The aim is to find, among 15 crystals of four elements, one with a mean nearest-neighbour distance of 1.95 Å ± 0.04 Å. Candidates are calculated one by one with SevenNet-0 in SevenNet.

Known values of the mean atomic mass for all candidates:

\begin{tabular}{lr}
\hline
candidate & mean atomic mass (u) \\
\hline
BaSrNb2O6 (Fm-3m) & 50.68 \\
LiFeSnO4 (I-4m2) & 35.07 \\
HfSi2SnO8 (I-4) & 40.11 \\
W2MoTeO12 (Pmmm) & 48.95 \\
La2ScTiO6 (P4/mmm) & 46.66 \\
Lu2BeP2S (P-6m2) & 75.49 \\
BaSrNb2O6 (P4/mmm) & 50.68 \\
Ca2LaRuO6 (C2/m) & 41.61 \\
NaBiSeS (Pmn2\_1) & 85.75 \\
CsLaSn2O6 (P4/mmm) & 60.52 \\
Cd2SnTeSe2 (P3m1) & 104.85 \\
Ba2TaAlO6 (P4/mmm) & 57.86 \\
Sc2Al2InN5 (Imm2) & 32.87 \\
SiPbB2O6 (R-3) & 35.29 \\
Bi4SbIO4 (C2/m) & 114.86 \\
\hline
\end{tabular}

Earlier results for crystals of four elements show that those with a higher mean atomic mass mostly have a larger mean nearest-neighbour distance. This guides the choice.

1. CsLaSn2O6 is calculated first. The mean nearest-neighbour distance is 2.24 Å.
2. To bring the value down, a crystal with a lower mean atomic mass is chosen. This is HfSi2SnO8 (40.11 u), which gives 1.75 Å.
3. Linear estimate: a mean atomic mass of about 48.44 u. Nearest candidate left: W2MoTeO12, with 48.95 u. Result: 1.92 Å.

This crystal matches the target. No further candidates are needed.